Our task is to find, among 15 crystals that contain cobalt, a crystal with a mean nearest-neighbour distance of 2.471 Å, within 0.010 Å. Each candidate is calculated in turn with PBEsol, using GPAW.

The table below lists the mean atomic mass of every candidate, which is known in advance.

| candidate | mean atomic mass (u) |
|---|---|
| FeCo2Pt (Pmm2) | 92.2 |
| CoSbS (Pmn2_1) | 70.9 |
| TiCo2MoSi2 (Pmc2_1) | 53.0 |
| Al4CoNiIr2 (Cmmm) | 76.2 |
| Co2CuAg (Cm) | 72.3 |
| Co2Mo (cubic Laves) | 71.3 |
| CeCoRu (Imma) | 100.0 |
| Co2NiIr (P-6m2) | 92.2 |
| Nb7Co6 (R-3m) | 77.2 |
| MnFe2CoPt2 (P4/mmm) | 102.6 |
| AlFeCo2 (Heusler) | 50.2 |
| CoO (R-3m) | 37.5 |
| GaCo2Re (Heusler) | 93.4 |
| Co4Ag5Sn3 (P3m1) | 94.3 |
| Co3AuSn4 (P2/m) | 106.1 |

Since earlier results for crystals that contain cobalt mostly pair a higher mean atomic mass with a larger mean nearest-neighbour distance, we can use the mean atomic mass to steer the search among these candidates.

1. Beginning with CeCoRu, we find a mean nearest-neighbour distance of 2.616 Å.
2. Since the result is too high, Al4CoNiIr2 comes next. Its mean atomic mass of 76.2 u is lower. The calculation gives 2.506 Å.
3. By a linear estimate from the last two results, the target should lie at a mean atomic mass of about 68.6 u. The candidate left that comes nearest is CoSbS, with 70.9 u, and its result is 2.316 Å.
4. As the last result is too low, we pick Co2CuAg, whose mean atomic mass of 72.3 u is higher, and find 2.469 Å.

With this result inside the tolerance, we have found the crystal we were looking for.